# Picking out one of the films with (110) faces by its electron affinity

This search asks which of 10 films with (110) faces reaches an electron affinity of 1.935 eV, within 0.080 eV. We use HSE06@PBE in GPAW and calculate one candidate at a time. Keep in mind that a different method, PBEsol, was used to relax the crystal structures before these calculations were done.

For each candidate, the band gap is known from previous calculations. These values are collected here.

```
candidate,crystal structure,film,band gap (eV)
Na2PS3(110),C2/m,11.1 Å,3.981
Mg2P2O7(110),C2/m,15.0 Å,6.831
In5Sb2P3(110),–,"10 Å, Sb at the surface",0.812
AlGaInAs3(110),C222_1,16.5 Å,0.766
Zr3Hf2O10(110),–,"7 Å, Hf at the surface",5.248
RbK2Cl3(110),I4/mmm,6.3 Å,6.103
SiGe(110),zinc blende,"21.5 Å, H-capped",1.358
CsBrF(110),I4/mmm,12.1 Å,3.902
BaTe(110),–,"10 Å, Ba at the surface",2.252
BaCaTe2(110),–,"10 Å, Ca at the surface",2.434
```

Among films with (110) faces, earlier results show that the electron affinity is mostly smaller when the band gap is larger. This guided which candidate we tried.

1. Our first choice is SiGe(110), with a calculated electron affinity of 3.433 eV.
2. That is too high. The next candidate should have a larger band gap, so we choose Zr3Hf2O10(110), with 5.248 eV, and obtain 2.005 eV.

This crystal is therefore the one we set out to find, with 1.935 eV as the target, and no further candidates needed checking.